To find the crystal among 12 crystals that contain indium whose volume per atom is 35.91 Å³, within 0.80 Å³, the candidates were calculated one by one with UPET at the PET-OMat-S level.

For each candidate, the mean atomic mass is already known, as shown in the table below.

| candidate | mean atomic mass (u) |
|---|---|
| AlIn5As3N3 (P3m1) | 72.3 |
| Ga3In4As7 (R3m) | 85.2 |
| Al2GaInSe6 (R3) | 71.2 |
| Al3In4As4P3 (R3m) | 66.6 |
| AlInAs2 (Pmn2_1) | 72.9 |
| Al2InBi3 (P3m1) | 132.6 |
| GaInSbAs (P3m1) | 95.3 |
| YScIn2N4 (P4mm) | 52.4 |
| Ga3InSb3As (Cm) | 95.5 |
| ScAl2In3N6 (Cm) | 44.0 |
| Ga3In5Sb8 (I-4m2) | 109.8 |
| In4BiSbP2 (Pmm2) | 106.5 |

Previous results for crystals that contain indium reveal a tendency for a higher mean atomic mass to accompany a larger volume per atom, and the candidates were chosen with this in mind.

1. Starting with Al2GaInSe6, the volume per atom comes out as 22.76 Å³.
2. The value is below the target, so the search moves to a candidate with a higher mean atomic mass. This is Ga3In5Sb8, whose mean atomic mass is 109.8 u, and it gives 34.07 Å³.
3. The result is too low, which points to a higher mean atomic mass. The next candidate is therefore Al2InBi3, with a mean atomic mass of 132.6 u, and it gives 35.76 Å³.

This value is sufficiently close to the target, so this crystal is the one the search was aiming for.